Out of 8 crystals of space group I4_1/amd, one with a band gap of 1.11 eV is wanted, within 0.08 eV. The band gap of each candidate is calculated separately, with r2SCAN in GPAW 26.7.0.

Earlier calculations give the mean nearest-neighbour distance of each candidate, as listed below.

```
candidate,mean nearest-neighbour distance (Å)
Al,2.7035
Sn,3.0348
Ge,2.6547
TiSe2,2.5215
HfSiSe4,2.3515
HfSiO4,1.7123
HfSiS4,2.2071
YVSe4,2.3701
```

Among crystals of space group I4_1/amd, a larger mean nearest-neighbour distance has mostly gone together with a smaller band gap in earlier results, and the search uses this to choose the next candidate. The first candidate is Al, and its band gap comes out at 0.00 eV. This is too low, so the next candidate has a smaller mean nearest-neighbour distance: YVSe4, whose mean nearest-neighbour distance is 2.3701 Å. It gives 0.51 eV. The result is below the target. We therefore move to a crystal with a smaller mean nearest-neighbour distance, namely HfSiS4 (2.2071 Å), which gives 2.01 eV. From the last two results, a straight line reaches the target at a mean nearest-neighbour distance of roughly 2.3049 Å. The remaining candidate closest to this is HfSiSe4, at 2.3515 Å, and it gives 1.07 eV. The result lies within the tolerance, which makes this the crystal the search set out to find.